Calculations with PBE, carried out in ABINIT 10.8.3, are used to find the strain along [010] under uniaxial stress that brings the volume per atom of Si5Sn2C (Cmm2) to 20.644 Å³, within 0.010 Å³. The data cover the settings -2.25, -1.5, -0.75 and 0 % and no others.

The search begins at -0.75 %, with a result of 20.717 Å³.

At this point the value is too high. From physics, stretching a crystal usually gives it more volume, so -2.25 % comes next, with a result of 20.550 Å³.

On a straight line through the previous two results the target falls at about -1.41 %. Running at -1.5 %, the nearest setting, gives 20.638 Å³.

With that, the result lies within the tolerance, and the search stops after three runs.

Listed in order of execution, the runs are as follows.

| strain (%) | volume per atom (Å³) |
|---|---|
| -0.75 | 20.717 |
| -2.25 | 20.550 |
| -1.5 | 20.638 |